**Adjusting strain along [100] under uniaxial stress to reach a set transverse strain for Y3Sc2InN6 (P2/m)**

Runs with PBE in CP2K are used to locate the strain along [100] under uniaxial stress at which the transverse strain of Y3Sc2InN6 (P2/m) equals -0.14 %, within 0.03 %. Only the following settings are open for runs: -1.5, -0.75, +0.75 and +1.5 %.

Initial setting -1.5 %. Result: 0.34 %. Current value: too high. Since a crystal that is stretched in one direction usually shrinks across it, the next setting is +0.75 %. Result: -0.15 %. That meets the target -0.14 % within tolerance. Search stopped after two runs. The interpolated setting for exactly -0.14 % is about +0.704 %.